## Determination of the pressure at which YFeNi4Se8 (F-43m) attains a prescribed mean nearest-neighbour distance

The following question is considered: at which pressure is a mean nearest-neighbour distance of 2.420 Å obtained for YFeNi4Se8 (F-43m), within 0.003 Å? It is answered by calculations with PBE in VASP. The settings open to calculation are restricted to 0, 1.5, 3, 4.5 and 6 GPa.

The search is begun at 0 GPa, where 2.471 Å is obtained. The value obtained so far is too high. Since pressure usually brings the atoms closer together, the next run is made at 3 GPa, which gives 2.437 Å.

A straight line drawn through the last two points meets the target at about 4.5 GPa. The next run is carried out at the nearest available setting, 4.5 GPa, with the result 2.421 Å. Since this falls within the tolerance, the search is complete, three runs having been made.